## Screening crystals that contain lead by their band gap

Here we search 11 crystals that contain lead for one with a band gap of 1.1 eV, accepting a deviation of 0.1 eV. The calculations, made one candidate at a time, use HSE06 in VASP. These calculations start from crystal structures that had been relaxed with PBE. To guide the search we use the mean atomic mass, which is known for each candidate and shown in the following table.

```
candidate                  mean atomic mass (u)
SnPb2Te2Se (P-3m1)                        144.5
Ta2Pb2O7 (Fd-3m)                           80.8
BaZr2PbO6 (Pmm2)                           62.3
Si2GePbO8 (Pm)                             38.7
ZrTiPb2O6 (Cm)                             64.9
PbTiO3 (cubic perovskite)                  60.6
CdPbSeS (P3m1)                            107.7
BaCa2PbO (P4/mmm)                          88.1
RbPbIBr2 (P4/mmm)                         115.9
CdPb4Te2Se3 (Cm)                          143.3
TaPb2BiO6 (Fm-3m)                          90.0
```

Among crystals that contain lead, a higher mean atomic mass has mostly gone together with a smaller band gap in earlier results. This helps us decide which candidate to try next.

We begin with Si2GePbO8. Its band gap comes out as 2.2 eV.

We are above the target, so we look for a higher mean atomic mass. The choice falls on ZrTiPb2O6, with 64.9 u, which gives 3.9 eV.

This is a step in the wrong direction, although the rule of thumb suggested otherwise. The mean atomic mass is clearly not all that counts, as the case of ZrTiPb2O6 shows. We are above the target, so we look for a higher mean atomic mass. The choice falls on CdPb4Te2Se3, with 143.3 u, which gives 1.1 eV.

This crystal therefore meets the target of 1.1 eV, and the search is complete. It took three runs.